This section searches 13 crystals that contain caesium for a crystal with a band gap of 2.770 eV, allowing a deviation of 0.100 eV. Calculations with PBEsol in GPAW are carried out for one candidate after another. The following table summarizes the formation energy of the candidates, as obtained in earlier calculations.

\begin{tabular}{lrr}
\hline
candidate & structure & formation energy (eV/atom) \\
\hline
Cs2InAgBr3Cl3 & Fmm2 & -1.37 \\
Cs2GeI6 & Fm-3m & -1.03 \\
CsLaO2 & P6\_3/mmc & -2.62 \\
CsAgP2S6 & Imm2 & -0.39 \\
Cs2Pb2BrCl5 & Cmmm & -1.53 \\
CsSnBr2Cl & P4/mmm & -1.40 \\
Cs2LiInCl4 & P4mm & -1.66 \\
CsCoCl3 & R-3m & -1.21 \\
Cs2CuBiCl6 & P4/mmm & -1.30 \\
Cs2AgSbI6 & P4/mmm & -0.98 \\
CsSn2PCl6 & P4/mmm & -0.65 \\
Cs3SnPb2Br9 & P-3m1 & -1.40 \\
Cs2CoAgF6 & Fm-3m & -2.05 \\
\hline
\end{tabular}

In earlier results for crystals that contain caesium, those with a higher formation energy mostly had a smaller band gap. The search relies on this trend when choosing candidates.

The search begins with Cs2GeI6, and the calculation gives 0.000 eV. Because the last result is too low, the search moves to a crystal with a lower formation energy, namely CsLaO2 (-2.62 eV/atom). The result is 2.837 eV. Since this result is within the tolerance of the target value, the search among the candidates is complete.